**Which of the tantalum vacancies meets a set defect formation energy**

Which of 16 tantalum vacancies has a defect formation energy of 4.3 eV, within 0.2 eV? To answer this, LDA calculations in VASP were run for one candidate at a time.

Values of outward shift of the neighbours for all candidates were available from earlier calculations and are tabulated below.

| candidate | crystal structure | defect | mean outward shift of neighbours (Å) |
|---|---|---|---|
| Ta2NbN3 | P-6 | Ta vacancy (6-fold site), cell of 35 atoms | 0.07 |
| ZrTaC2 | R-3m | Ta vacancy, cell of 27 atoms | 0.11 |
| Ta2NbAl9 | C2/m | Ta vacancy, cell of 23 atoms | -0.02 |
| TaSiC2 | P3m1 | Ta vacancy (site 2 of 3), cell of 35 atoms | 0.02 |
| Ta5Si3 | I4/mcm | Ta vacancy (4-fold site), cell of 31 atoms | -0.21 |
| TaNbRu6 | P4/mmm | Ta vacancy, cell of 31 atoms | -0.08 |
| HfTaCN | R3m | Ta vacancy, cell of 27 atoms | 0.08 |
| Ta3Sn | Pm-3n | Ta vacancy, cell of 31 atoms | 0.01 |
| TaNbC | P2/m | Ta vacancy, cell of 23 atoms | 0.07 |
| TiTaAl6 | Cmmm | Ta vacancy, cell of 31 atoms | -0.01 |
| TiTaAl4 | Amm2 | Ta vacancy, cell of 35 atoms | -0.03 |
| TaNb2N3 | P-6m2 | Ta vacancy, cell of 23 atoms | 0.09 |
| TaCo3CuW | R3m | Ta vacancy, cell of 23 atoms | -0.02 |
| YScTa2O8 | P2 | Ta vacancy (site 2 of 2), cell of 23 atoms | 0.32 |
| HfTaC2 | R-3m | Ta vacancy, cell of 27 atoms | 0.09 |
| TaNbN2 | P-6m2 | Ta vacancy, cell of 35 atoms | 0.11 |

For tantalum vacancies, earlier results indicated that the defect formation energy was mostly higher when the outward shift of the neighbours was larger. Candidates were picked on that basis.

1. The first candidate was the Ta vacancy in TaCo3CuW, with a calculated defect formation energy of 3.7 eV.
2. Since the value fell short of the target, the Ta vacancy in Ta3Sn was chosen for its larger outward shift of the neighbours of 0.01 Å. Its result was 2.0 eV.
3. Against expectation, the Ta vacancy in Ta3Sn moved the result away from the target, showing that the outward shift of the neighbours did not account for everything. The search continued. Since the value fell short of the target, the Ta vacancy in Ta2NbN3 was chosen for its larger outward shift of the neighbours of 0.07 Å. Its result was 4.6 eV.
4. Above target, so the search moved to a smaller outward shift of the neighbours: the Ta vacancy in TaSiC2 (0.02 Å) gave 4.3 eV.

This crystal met the target, so the search stopped here.